### Finding the strain along [001] under uniaxial stress that gives ZrSiC2 (Cm) the wanted volume per atom

This section looks for the strain along [001] under uniaxial stress that brings the volume per atom of ZrSiC2 (Cm) to 12.22 Å³ within 0.01 Å³. Each run is a PBE calculation in VASP. You can pick from -3, -2, -1 and 0 %, and no other settings are possible for the runs.

We start at 0 % and get 12.29 Å³.

We know that stretching a crystal usually gives it more volume. With the current value too high, that points towards -1 %, and the run there gives 12.22 Å³.

That falls within the tolerance, so the search is finished.